We are looking for a crystal with a Young's modulus of 63.6 GPa, give or take 7.0 GPa, among 12 crystals of space group P4/mmm that contain oxygen. Each candidate is calculated in turn with MACE-MPA-0, using MACE.

The table below gives the formation energy of every candidate, taken from earlier calculations.

| candidate | formation energy (eV/atom) |
|---|---|
| BaSnTeO2 | −1.1889 |
| KRu2BiO6 | −1.2071 |
| LiHgO | −0.9236 |
| KLaSn2O6 | −2.2705 |
| RbLaPb2O6 | −1.7245 |
| Ca2TiPbO6 | −2.3813 |
| RbLaGe2O6 | −2.1958 |
| RbLaSn2O6 | −2.2452 |
| SrZrTeO2 | −2.2416 |
| Ba3Nb2SnO9 | −2.7212 |
| CaZrAl2O6 | −3.0337 |
| SrCa2PbO | −1.5669 |

Earlier results for crystals of space group P4/mmm that contain oxygen show that those with a higher formation energy mostly have a lower Young's modulus, which guides the choice here.

Starting with SrZrTeO2: 95.8 GPa.

As the result is above the target, the next candidate should have a higher formation energy. RbLaPb2O6, at −1.7245 eV/atom, comes out at 141.2 GPa.

RbLaPb2O6 does not follow the rule of thumb: its result is further from the target. Formation energy alone is not enough to guide the choice, and we go on. Since that is too high, BaSnTeO2 is run next for its higher formation energy (−1.1889 eV/atom). It gives 60.8 GPa.

This crystal meets the target of 63.6 GPa, so no further candidates need checking.